### A search over the pressure for the lattice parameter a of BaMoO3 (cubic perovskite)

The lattice parameter a of BaMoO3 (cubic perovskite) depends on the pressure, and the task is to find the setting at which it equals 4.00 Å within 0.01 Å. All calculations use r2SCAN in the unnamed plane-wave code. For this question, the available settings are 0, 5, 10, 15 and 20 GPa. Runs at any setting in between cannot be made.

The first calculation, at 20 GPa, gives 3.93 Å. Pressure usually shortens the lattice parameters, as is known from physics. With the current value too low, this fixes the side on which the next setting lies, and 10 GPa was therefore run. Its result was 3.98 Å. Drawing a straight line through the last two runs places the target near 6.0 GPa. The closest setting that can be used is 5 GPa, and there the result is 4.01 Å. This is within the tolerance, and the search ends here after three runs.